**Tuning TiO2 (C2/m) to a chosen effective electron mass by varying the biaxial strain in the (001) plane**

Using VASP 6.6.1 with LDA, we search for the biaxial strain in the (001) plane at which TiO2 (C2/m) has an effective electron mass of 2.29 mₑ, to within 0.03 mₑ. Runs can be done at -3, -1.5, 0 and +1.5 %, but not at any setting in between or beyond.

The search begins at 0 %, with a result of 1.94 mₑ. That is too low, and one run does not show which way to go, so a second run is made at -3 %. It gives 1.67 mₑ.

The direction was wrong. Going to the other side, at +1.5 %, gives 2.30 mₑ. That is close enough to the target of 2.29 mₑ, so the search ends after three runs. Exactly 2.29 mₑ would correspond to about +1.46 %, interpolating between the runs.